Calculations with MEAM in LAMMPS 22 Jul 2025 locate the biaxial strain in the (111) plane that brings the volume per atom of Ni (fcc) to 11.037 Å³, within 0.020 Å³. Results are available solely for -0.75, 0, +0.75 and +1.5 %.

The search starts at 0 %, with 10.916 Å³.

With the current value too low, the search moves to +1.5 %, because stretching a crystal usually gives it more volume. This setting gives 11.150 Å³.

A straight line through the last two runs reaches the target at about +0.78 %, and the nearest available setting, +0.75 %, gives 11.034 Å³.

This meets the target of 11.037 Å³: at +0.75 % the value is 11.034 Å³, after three runs.